The maximum zone-centre phonon frequency without LO shift of 14 crystals that contain potassium is calculated one by one with MACE-MPA-0 in MACE until one comes within 20.00 cm⁻¹ of 107.41 cm⁻¹.

Values of the bulk modulus for all candidates come from earlier calculations and are shown here.

| candidate | bulk modulus (GPa) |
|---|---|
| CsKI2 (P-3m1) | 9.7 |
| K2NbBiO6 (R3) | 58.3 |
| RbKSb2O6 (P4/mmm) | 126.3 |
| KLaNb2O6 (P4/mmm) | 176.1 |
| KScTi2O6 (Fm-3m) | 182.0 |
| KBaNbSnO6 (F-43m) | 138.4 |
| KLaRu2O6 (P4/mmm) | 172.7 |
| K2ZrRuO6 (Fm-3m) | 141.7 |
| K2NbRuO6 (Fm-3m) | 156.8 |
| KFe2Hg9 (P6/mmm) | 27.0 |
| K2HfRuO6 (Fm-3m) | 150.8 |
| K2MgO2 (Immm) | 33.4 |
| K5Sr2P3 (Fmmm) | 21.2 |
| KLaHf2O6 (P4/mmm) | 172.4 |

Earlier results for crystals that contain potassium show that those with a higher bulk modulus mostly have a higher maximum zone-centre phonon frequency without LO shift. This guides the choice of the next candidate. For the first candidate, KFe2Hg9, the calculated maximum zone-centre phonon frequency without LO shift is 188.13 cm⁻¹. The result is too high. Turning to a lower bulk modulus, the next candidate is CsKI2 (9.7 GPa), which gives 111.23 cm⁻¹. This crystal is the one that was looked for, and the search ends after two runs.